The aim is to find the strain along [010] under uniaxial stress that brings the uniaxial stress of NiCuO2 (Pmmm) to −1.0 GPa within 0.2 GPa, using PBEsol calculations performed in the unnamed plane-wave code. The available runs are restricted to the settings -1, -0.5, +0.5 and +1 %.

The initial run is made at +0.5 % and gives 0.9 GPa. The last value was too high. Because more stretching needs more tensile stress, the search continued at −1 %, where the value is −1.8 GPa. The last two results, joined by a straight line, reach the target at roughly −0.56 %. At −0.5 %, the nearest available setting, the result is −0.9 GPa. This meets the target within the tolerance, and the search is concluded.

A record of all runs, in the sequence performed, is given in the table below.

```
strain (%)  uniaxial stress (GPa)
0.5                           0.9
−1                           −1.8
−0.5                         −0.9
```